### A target formation energy in crystals that contain tungsten

Take 12 crystals that contain tungsten. We're looking for a formation energy of -1.49 eV/atom, to within 0.06 eV/atom. We compute one candidate at a time, with PBE in CP2K 2026.2. Here's the mean atomic mass of each candidate. That part is known already.

```json
[
  {"candidate": "W4Mo", "structure": "Fmmm", "mean atomic mass (u)": 166.26},
  {"candidate": "TiTaWC3", "structure": "I4mm", "mean atomic mass (u)": 74.78},
  {"candidate": "WB2", "structure": "P6/mmm", "mean atomic mass (u)": 68.49},
  {"candidate": "TiNbCo9W", "structure": "P4mm", "mean atomic mass (u)": 71.25},
  {"candidate": "WSn3O8", "structure": "P2", "mean atomic mass (u)": 55.66},
  {"candidate": "CoWSi", "structure": "Pnma", "mean atomic mass (u)": 90.29},
  {"candidate": "TaWMo2C4", "structure": "P-6m2", "mean atomic mass (u)": 75.59},
  {"candidate": "Ta2WMoSi8", "structure": "Cmm2", "mean atomic mass (u)": 72.20},
  {"candidate": "Ru2W", "structure": "cubic Laves", "mean atomic mass (u)": 128.66},
  {"candidate": "WPbO5", "structure": "Pc", "mean atomic mass (u)": 67.29},
  {"candidate": "NbWSi4", "structure": "P2_1/m", "mean atomic mass (u)": 64.85},
  {"candidate": "Zr3Ti3WN7", "structure": "Cm", "mean atomic mass (u)": 49.94}
]
```

In crystals that contain tungsten, earlier results link the two. A higher mean atomic mass mostly means a higher formation energy. We let that steer the choice.

Start with Ta2WMoSi8. It comes out at -0.40 eV/atom. The value is too high, so we move to a lower mean atomic mass. We take Zr3Ti3WN7 (49.94 u) and get -1.45 eV/atom. That is close enough to -1.49 eV/atom. We are done after two runs.